## Dependence of the mean nearest-neighbour distance of Cs3Sb2Cl9 (P321) on pressure

For Cs3Sb2Cl9 (P321), the pressure is sought that gives a mean nearest-neighbour distance of 2.7051 Å to within 0.0060 Å. Each setting is evaluated with PBEsol in GPAW. Because the runs were restricted to 0, 2, 4, 6 and 8 GPa, intermediate settings are not considered here.

At 0 GPa, the initial calculation yields 2.8189 Å. Given that pressure usually brings the atoms closer together, and that the present value is too high, the setting 2 GPa follows. Its result is 2.7788 Å. Drawing a straight line through the two most recent results puts the target near 5.7 GPa. The closest setting that can be used, 6 GPa, yields 2.7242 Å. According to a linear estimate from the last two runs, the target lies at about 7.4 GPa. A run at the nearest available setting, 8 GPa, gives 2.7026 Å. With this value inside the tolerance, no further runs are needed.